Which of the films with (100) faces has the electron affinity we want

Which of 11 films with (100) faces has an electron affinity of 3.47 eV, within 0.07 eV? To find out, we run PBEsol calculations in VASP, one candidate per run.

The table below lists the band gap of each candidate, known from earlier calculations.

\begin{tabular}{lrrr}
\hline
candidate & crystal structure & film & band gap (eV) \\
\hline
SiGeSn(100) & Ima2 & 4.1 Å, H-capped & 1.766 \\
PbO2(100) & Pbcn & 7.6 Å & 0.475 \\
KLaHf2O6(100) & I-42m & 8.5 Å & 3.667 \\
MgZnHgTe3(100) & Imm2 & 4.5 Å & 1.720 \\
Si3Ge(100) & Pmn2\_1 & 11.6 Å, H-capped & 0.846 \\
Mg3TeSeS(100) & Imm2 & 6.4 Å & 2.099 \\
Ag2S(100) & Cmcm & 4.6 Å & 2.069 \\
BaSeS3(100) & P2\_1/m & 10.9 Å & 1.145 \\
Ga3AsP2(100) & Imm2 & 5.8 Å & 0.244 \\
GaInAs2(100) & Pmn2\_1 & 16.5 Å & 0.658 \\
HfSiO4(100) & Pmn2\_1 & 4.5 Å & 2.946 \\
\hline
\end{tabular}

Going by earlier results for films with (100) faces, those whose band gap is larger mostly have an electron affinity that is smaller. That steers the next pick.

Our first calculation is for KLaHf2O6(100), which comes to 2.24 eV.

The result lies below the target. The next candidate therefore has a smaller band gap, namely HfSiO4(100) at 2.946 eV, and gives 3.51 eV.

Here we have it: this crystal is the one we wanted.